For MnS2 (Pa-3), the aim is a mean nearest-neighbour distance of 2.2510 Å within 0.0008 Å, reached by varying the strain along [111] under uniaxial stress. The runs use PBEsol in VASP. Runs can be carried out at -2.25, -1.5, -0.75 and 0 %, and at no other setting.

A first calculation at −1.5 % yields 2.2453 Å. The value obtained so far is too low. Since stretching a crystal usually moves its atoms apart, the next run uses 0 %, which gives 2.2547 Å. Following a straight line through the two latest results leads to about −0.59 %. The nearest setting, −0.75 %, produces 2.2510 Å. With the result inside the tolerance, the search is complete after three runs.